## Choosing among crystals of space group I4/mmm by their densities of states near the Fermi level

Problem: find a crystal among 9 crystals of space group I4/mmm with a density of states near the Fermi level of 0.434 states/eV per atom, within 0.020 states/eV per atom. Method: calculate the density of states near the Fermi level with optB88-vdW in SIESTA, candidate by candidate. These calculations use structures that had already been relaxed with PBEsol.

For all candidates, the mean atomic mass is known in advance:

| candidate | mean atomic mass (u) |
|---|---|
| NbAl3 | 43 |
| NdRh2Si2 | 81 |
| CoNi2Cu2 | 61 |
| LaYSi | 85 |
| Al6Co | 32 |
| LaC2 | 54 |
| Ta3NbC4 | 85 |
| VIr3 | 157 |
| VPt3 | 159 |

Among crystals of space group I4/mmm, a higher mean atomic mass mostly goes with a higher density of states near the Fermi level, according to earlier results. We use this to choose the next candidate.

First, CoNi2Cu2 is calculated. The result is 0.728 states/eV per atom. Too high. A lower mean atomic mass should help, so the next candidate is Al6Co, with a mean atomic mass of 32 u. It gives 0.433 states/eV per atom. Since this result lies within the tolerance, this crystal is the one sought.